**Maximum atomic spin moment of AlFeCo2 (Heusler) versus share of Al replaced by In: search for a target value**

The maximum atomic spin moment of AlFeCo2 (Heusler) should reach 2.833 μB, within 0.003 μB. The share of Al replaced by In needed for this is found by PBEsol calculations in the unnamed code. The available settings are limited to 0, 33.3, 66.7 and 100 %.

The run at 100 % comes first and gives 2.840 μB. With the value of the first run too high at the extreme setting, the search can proceed in one direction only. It continues with 33.3 %, giving 2.784 μB.

Since the target falls between the runs at 33.3 % and 100 %, the next run is at 66.7 %, giving 2.832 μB. With the target of 2.833 μB met within tolerance, no further run is needed. The search took three runs. An interpolation between runs gives about 70.9 % for exactly 2.833 μB.